# Among crystals of space group Pmn2_1 that contain boron: a crystal with a specified formation energy

Target: a formation energy of −0.46 eV/atom, within 0.04 eV/atom, among 13 crystals of space group Pmn2_1 that contain boron. Each candidate is calculated in turn using PBEsol in VASP. For each candidate, the volume per atom from earlier calculations is as follows.

| candidate | volume per atom (Å³) |
|---|---|
| MnCoB2 | 7.8 |
| Mn2SiB | 10.0 |
| HgSnB2C | 15.6 |
| Co2W2BAs | 11.6 |
| B2PN | 8.6 |
| HgGeB2C | 14.5 |
| FeNiB2 | 7.7 |
| Fe3NiB4 | 7.7 |
| NiPdB | 11.0 |
| Mn2AlB | 10.8 |
| Mn2GaB | 10.9 |
| ZnNiB | 10.5 |
| HgSiB2C | 13.5 |

In crystals of space group Pmn2_1 that contain boron, as earlier results show, a higher formation energy mostly accompanies a larger volume per atom. The search uses this as a guide.

1. The search starts with NiPdB, which gives −0.18 eV/atom.
2. Above target. Next is B2PN, whose volume per atom is smaller, at 8.6 Å³. It returns −0.41 eV/atom.
3. A straight line through the last two results puts the target at a volume per atom of about 8.1 Å³. Of those left, MnCoB2 comes nearest (7.8 Å³) and gives −0.48 eV/atom.

This crystal is the one sought, and the search ends.